The task is to determine the biaxial strain in the (110) plane that brings the band gap of PbO (P4/nmm) to 1.588 eV, allowing a deviation of 0.020 eV. Each run is an r2SCAN+rVV10 calculation in VASP 6.6.1. Consider only -1.5, 0, +1.5 and +3 %, since runs at any other setting are not possible here.

The first run, at 0 %, gives 1.479 eV. The result falls short of the target. With only one run the direction is unknown, so we calculate at +3 % as well and obtain 1.710 eV. Drawing a straight line through the last two results puts the target near +1.4 %. The closest setting available is +1.5 %. It gives 1.595 eV. The tolerance is satisfied, and the search is complete.